So, for BaTiO3 (cubic perovskite): which share of Ti replaced by Zr brings its lattice parameter a to 4.14 Å, to within 0.01 Å? We'll work it out with PET-MAD-S 1.6+D3(BJ), using UPET 0.3.1. We can only run it at 0, 25, 50, 75 and 100 %, so those are the settings to pick from.

We start at 50 % and get 4.09 Å. The value is below the target, but one run doesn't tell us which way to move. At 25 % we get 4.03 Å. A straight line through the last two runs hits the target at about 71 %. The nearest setting we can use is 75 %, which gives 4.14 Å. That lands inside the tolerance around the target of 4.14 Å, so we stop.